**Matching a target minimum optical phonon frequency of LiNbO3 (R-3) through adjustment of the pressure**

Calculations with PBEsol in Quantum ESPRESSO are used to find the pressure at which the minimum optical phonon frequency of LiNbO3 (R-3) matches 177 cm⁻¹, with a tolerance of 1 cm⁻¹. Runs were possible at 0, 4, 8 and 12 GPa only, and the discussion below is confined to these settings.

Beginning at 0 GPa, the first run returns 168 cm⁻¹.

With the initial run placed at the end of the range and its result lying below the target, every remaining candidate setting lies on a single side. Of these, 4 GPa is taken next, and it gives 173 cm⁻¹.

A straight line through the last two results reaches the target at about 7.2 GPa. The nearest available setting is 8 GPa, which gives 176 cm⁻¹.

With this result, the target of 177 cm⁻¹ is met within the tolerance, and the search concludes after three runs.